The task is to find the share of Si replaced by Pb at which SiGeSn2 (P3m1) has a density of 5.372 g/cm³, to within 0.070 g/cm³. The calculations use PBEsol in SIESTA. The available settings are 0, 25, 50, 75 and 100 %, and no others can be used for a run.

We begin with 50 %, which gives 5.758 g/cm³. We are above the target and need a second point to find the direction. At 75 % the result is 6.078 g/cm³. Fitting a straight line through the last two results gives about 20 %. The next run is at 25 %, as close as we can get, and it gives 5.391 g/cm³. Since this lies within the tolerance, we stop here.

For reference, all of these runs are collected here in the order they were carried out.

| share replaced (%) | density (g/cm³) |
|---|---|
| 50 | 5.758 |
| 75 | 6.078 |
| 25 | 5.391 |